### Worked exercise: searching crystals of three elements for a given density

Problem: which of 11 crystals of three elements has a density of 3.19 g/cm³, within 0.20 g/cm³? We calculate the density one candidate at a time, with SevenNet-0 in SevenNet 0.13.0. For all candidates, the mean atomic mass is known in advance. The values are as follows.

\begin{tabular}{lrr}
\hline
candidate & structure & mean atomic mass (u) \\
\hline
ZrHfC2 & P4/mmm & 73.4 \\
WSiGe & Cm & 94.9 \\
MgNiTe4 & P2\_1/c & 98.9 \\
Ca3GeO & Imma & 41.8 \\
NdGaO3 & cubic perovskite & 52.4 \\
LiSc2Pt & Heusler & 73.0 \\
In2TeN & R-3m & 92.8 \\
Ti2TaAl3 & Pmmm & 59.6 \\
Zn3Sb2P4 & P-43m & 62.6 \\
LaCuTe2 & R-3m & 114.4 \\
LiAlS2 & R3m & 24.5 \\
\hline
\end{tabular}

For crystals of three elements, earlier results link the mean atomic mass to the density. A higher mean atomic mass mostly comes with a higher density. The search follows this trend.

1. The first candidate is WSiGe. Its density comes out as 10.81 g/cm³.
2. That value is too high. A lower mean atomic mass should help, so we try LiAlS2 (24.5 u). The result is 2.02 g/cm³.
3. From the last two points, a straight line predicts a mean atomic mass of roughly 33.9 u. The nearest remaining crystal is Ca3GeO, with 41.8 u. It yields 3.24 g/cm³.

This lies within the tolerance. The search therefore stops at this crystal.